Our goal here: a minimum direct gap of 2.543 eV for TaNbO5 (Pmm2), within 0.005 eV, by choosing the right strain along [001] under uniaxial stress. All runs are done with PBE in CP2K. Runs can only be done at the following settings: -3, -2, -1 and 0 %.

We start at 0 % and get 2.594 eV.

The first run, at the outermost setting, gave a value that is too high. With that, the search can only move in one direction. Next comes -1 %, with a result of 2.544 eV.

That is close enough to 2.543 eV, and the search ends after two runs.